Tuning the effective electron mass of SiO2 (Fd-3m) by strain along [001] under uniaxial stress

This exercise finds the strain along [001] under uniaxial stress giving SiO2 (Fd-3m) an effective electron mass of 1.04 mₑ, within 0.01 mₑ. All runs are PBE+D3(BJ) calculations in SIESTA 5.4.2. The calculations can be set up for the following settings and no others: -2.4, -1.2, 0, +1.2 and +2.4 %.

At 0 %, the first calculation yields 1.11 mₑ. This is too high, and one run does not show which way to go. A second run at −1.2 % gives 1.14 mₑ. From the last two runs, a linear estimate gives roughly +2.8 %. The nearest setting is +2.4 %, with a result of 1.05 mₑ. The result lies within the tolerance, and the target of 1.04 mₑ is met after three runs.